For Al2AsP (P-4m2), the question was which biaxial strain in the (001) plane would bring the maximum zone-centre phonon frequency without LO shift to 402.5 cm⁻¹, within 1.0 cm⁻¹. Runs with PBE in VASP were made to settle it. Runs could be carried out only at -2.4, -1.2, 0, +1.2 and +2.4 %, so the search was restricted to these settings.

The first run, at -2.4 %, gave 414.5 cm⁻¹. With the first run at the end of the available range and its result too high, every remaining candidate lay on one side. We took 0 % next and obtained 403.0 cm⁻¹. The value was within the tolerance of the target, which ended the search.